### Finding the pressure that gives Si4PbC7 (P-6) a chosen density

At what pressure does the density of Si4PbC7 (P-6) reach 4.333 g/cm³, within 0.010 g/cm³? We answer this with calculations using PBE+D3(BJ) in VASP 6.6.1. Only the following settings are available for runs: 0, 1, 2 and 3 GPa.

The first run, at 0 GPa, gives 4.152 g/cm³. At this stage the value is too low. Physics helps with the next step: pressure raises the density. We therefore choose 1 GPa, which gives 4.253 g/cm³. If the value changes linearly, the target lies at about 1.8 GPa. So we take 2 GPa, the nearest setting, and find 4.338 g/cm³. Since this is within the tolerance, the search is finished after three runs.